### Finding the share of Ti replaced by W that gives Ti3Se5S (single layer) a chosen lattice parameter b

Our question concerns Ti3Se5S (single layer): which share of Ti replaced by W yields a lattice parameter b of 17.303 Å within 0.060 Å? We proceed by running PBE calculations in the unnamed plane-wave code. Since calculations could be done at 0, 33.3, 66.7 and 100 % only, the question must be answered among these values.

We begin at 0 % and obtain 17.987 Å. Starting from the end of the range gave a value that was too high. That leaves settings on one side only. With 66.7 % the result is 17.434 Å. The step helped but was too small, so we continue to 100 % and find 17.121 Å. The results for the adjacent settings 66.7 % and 100 % straddle 17.303 Å, and neither is close enough. Of the two, 66.7 % is nearer, giving 17.434 Å. Drawing a straight line between the two results, one would expect to reach the target at about 81 %.

Here, in the order they were made, are all the runs discussed above.

```
share replaced (%)   b (Å)
0                   17.987
66.7                17.434
100                 17.121
```